# Finding the strain along [111] under uniaxial stress that gives CdS (zinc blende) its wanted volume per atom

This search targets a volume per atom of 25.00 Å³, within 0.03 Å³, for CdS (zinc blende). The variable is the strain along [111] under uniaxial stress, and Stillinger-Weber calculations in LAMMPS supply each value. We restrict the runs to 0, +1.2, +2.4 and +3.6 %, and no intermediate settings are computed.

Starting at 0 %, we find 24.83 Å³. The current result is too low, and stretching a crystal usually gives it more volume. The next run therefore uses +1.2 % and yields 25.02 Å³. The value now falls within the tolerance, which ends the search after two runs. Between the runs, an interpolation places the exact value of 25.00 Å³ at about +1.07 %.